Using PBEsol in VASP, we work through 11 crystals that contain hafnium, one at a time, in search of a linear thermal expansion coefficient at 300 K of 10.0 ×10⁻⁶/K within 0.1 ×10⁻⁶/K.

For each candidate, the shear modulus is already known from earlier calculations:

| candidate | structure | shear modulus (GPa) |
|---|---|---|
| Hf3TiNi4Sn4 | P-43m | 81.28 |
| HfMoC2 | P-3m1 | 156.15 |
| HfAu2 | I4/mmm | 39.51 |
| HfCo2Si2 | I4/mmm | 114.55 |
| HfTa2C3 | I4/mmm | 223.87 |
| Mg2HfB6 | R-3m | 155.85 |
| HfAl3B8 | P6/mmm | 121.18 |
| Hf2TiC3 | Immm | 185.22 |
| ZrHf2C3 | P-3m1 | 182.24 |
| Sc3HfN4 | Pm-3m | 184.20 |
| Zr2HfN3 | I4/mmm | 164.73 |

The choice follows a trend from earlier results for crystals that contain hafnium: where the shear modulus is higher, the linear thermal expansion coefficient at 300 K is mostly smaller.

1. The first candidate is Zr2HfN3, and its linear thermal expansion coefficient at 300 K comes out as 5.9 ×10⁻⁶/K.
2. To bring the result up, we take a crystal with a lower shear modulus, namely HfAu2 at 39.51 GPa. Its result is 10.0 ×10⁻⁶/K.

This crystal is the one the search looks for, so it ends here.